Among 10 crystals of three elements, we seek one with a minimum direct gap of 1.62 eV (within 0.20 eV). Candidates are calculated singly, with PBE in VASP 6.6.1, until one meets this. The table below lists the mean nearest-neighbour distance of each candidate, taken from earlier calculations.

| candidate | mean nearest-neighbour distance (Å) |
|---|---|
| Ge3PbTe4 (Cmmm) | 3.026 |
| NaYSe2 (R-3m) | 2.924 |
| Mg2AsF (R3m) | 2.260 |
| La5ScO9 (R3) | 2.275 |
| HfCO4 (Cc) | 1.596 |
| YInTe3 (Cc) | 2.853 |
| Zr3TiS8 (Amm2) | 2.515 |
| LuY3O6 (R3) | 2.220 |
| LuTlO2 (R-3m) | 2.437 |
| WSiO5 (I4mm) | 1.728 |

Since earlier results for crystals of three elements show the minimum direct gap mostly to be smaller when the mean nearest-neighbour distance is larger, the candidates are chosen with this in mind.

Starting with HfCO4, we obtain a minimum direct gap of 4.46 eV.

That is too high, so the next candidate is a crystal with a larger mean nearest-neighbour distance: LuTlO2, whose mean nearest-neighbour distance is 2.437 Å. It gives 1.44 eV.

This crystal is therefore the one we were looking for, and no further candidates need checking.